Search over 10 crystals that contain zirconium. Target formation energy: -3.343 eV/atom within 0.100 eV/atom. Each candidate is a separate revPBE calculation in SIESTA. Known mean nearest-neighbour distances from earlier calculations, listed by candidate:

| candidate | structure | mean nearest-neighbour distance (Å) |
|---|---|---|
| Zr3Ti2N5 | Immm | 2.204 |
| ZrZnCu2S4 | I-4 | 2.382 |
| Zr4HfN5 | I4/m | 2.285 |
| ZrHf3O8 | I-42m | 2.079 |
| ZrHfN2 | P-3m1 | 2.294 |
| ZrGeO4 | I4_1/a | 1.880 |
| ZrHfPb2O6 | P4/mmm | 2.268 |
| Zr3NbO8 | R-3m | 2.205 |
| ZrHf3O8 | P-43m | 2.112 |
| ZrHf3Si2Ge2 | Pm | 2.641 |

Among crystals that contain zirconium, a larger mean nearest-neighbour distance mostly goes with a higher formation energy. This is known from earlier results. The search uses it to pick candidates.

The first candidate is ZrHfPb2O6. Its formation energy comes out as -2.421 eV/atom. Too high. So the next pick has a smaller mean nearest-neighbour distance. ZrHf3O8 (I-42m), with 2.079 Å, gives -3.426 eV/atom. Done. ZrHf3O8 (I-42m), with -3.426 eV/atom. Total: two runs.